The aim is to find, among 12 films with (001) faces, one with a surface energy of 1.515 J/m², within 0.060 J/m². We calculate the surface energy for one candidate at a time with PBEsol in CP2K. Earlier calculations give the mean nearest-neighbour distance of each candidate, listed below.

| candidate | crystal structure | film | mean nearest-neighbour distance (Å) |
|---|---|---|---|
| NiP(001) | Pbca | 8.9 Å | 2.20 |
| YNi(001) | Pnma | 8.2 Å | 2.57 |
| HfN(001) | rock salt | 11.2 Å | 2.20 |
| RuTe2(001) | Pa-3 | 9.6 Å | 2.60 |
| ZrTiO4(001) | P2_1 | 15.3 Å | 1.94 |
| RhSi(001) | P2_1/c | 10.2 Å | 2.41 |
| PbS(001) | rock salt | 12.0 Å | 2.78 |
| NiGe(001) | Pnma | 5.7 Å | 2.35 |
| Ni3Sn2Sb2(001) | C2/m | 10.2 Å | 2.57 |
| Hg2As3I(001) | C2/c | 12.5 Å | 2.59 |
| PbTe(001) | rock salt | 9.8 Å | 3.18 |
| PtSi(001) | Pnma | 11.8 Å | 2.41 |

Since earlier results for films with (001) faces show a larger mean nearest-neighbour distance mostly going with a lower surface energy, the search follows that pattern when choosing candidates.

1. We start with HfN(001), which gives 1.820 J/m².
2. The result is above the target, so the next candidate should have a larger mean nearest-neighbour distance. NiGe(001), with 2.35 Å, comes out at 1.546 J/m².

That matches the target of 1.515 J/m², so the search ends here.